# Finding a crystal with a given maximum zone-centre phonon frequency without LO shift among crystals that contain manganese

Here the task was to find, among 13 crystals that contain manganese, a crystal with a maximum zone-centre phonon frequency without LO shift of 250.5 cm⁻¹ (tolerance 20.0 cm⁻¹). We worked through them one by one with SevenNet-0 calculations in SevenNet.

Here is the mean nearest-neighbour distance for each candidate, as known from earlier calculations.

```
candidate,mean nearest-neighbour distance (Å)
Sr2MnO3 (Immm),2.213
LaMnCuIr2As12 (P-1),2.475
Mn3Al6CoCu2 (P4/mmm),2.554
Li2V3MnO8 (R3m),1.977
Mn2CdO4 (I4_1/a),2.006
MnCoNi5Pt (Pmmm),2.477
MnFe2Ni2Pt3 (Pmm2),2.542
MnFe2Ge (Heusler),2.470
SrMnTeO6 (P312),2.011
MnCuTe2 (R-3m),2.775
MnCo2Pt5 (Cmmm),2.707
ZrMnAlCo (F-43m),2.650
Nb2Mn (P-3m1),2.664
```

For crystals that contain manganese, earlier results suggested that when the mean nearest-neighbour distance was larger, the maximum zone-centre phonon frequency without LO shift was mostly lower. That steered the choice.

1. First up was Mn2CdO4. Its maximum zone-centre phonon frequency without LO shift was 604.1 cm⁻¹.
2. To bring the value down, the next pick had a larger mean nearest-neighbour distance. It was MnFe2Ni2Pt3, whose mean nearest-neighbour distance was 2.542 Å, and the result was 198.8 cm⁻¹.
3. From the last two results, a straight line gave about 2.474 Å as the mean nearest-neighbour distance to aim for. Among the remaining crystals LaMnCuIr2As12 was closest, at 2.475 Å, and it gave 242.3 cm⁻¹.

So this was the crystal we had been looking for.